I tried to identify which of 11 crystals of the Cu3Au type has a lattice parameter a matching 4.652 Å within 0.070 Å. For this I ran PBE calculations in VASP 6.6.1, one candidate at a time. I started from the known mean atomic mass of the candidates, listed below.

```
candidate  mean atomic mass (u)
AsSe3                      78.0
Sc3Fe                      47.7
Ta3Br                     155.7
PbI3                      147.0
PbO3                       63.8
Cd3Te                     116.2
Cs3Pr                     134.9
Ag3B                       83.6
HfO3                       56.6
Cr3Co                      53.7
CuGe3                      70.4
```

Among crystals of the Cu3Au type, a higher mean atomic mass mostly goes with a larger lattice parameter a, according to earlier results. This helped me decide which candidate to try.

For PbI3, the first candidate, I got a lattice parameter a of 5.264 Å. Since the result was above the target, I moved to a lower mean atomic mass and tried Cd3Te (116.2 u), which gave 4.697 Å. This crystal matches the target of 4.652 Å within the tolerance, which ended my search.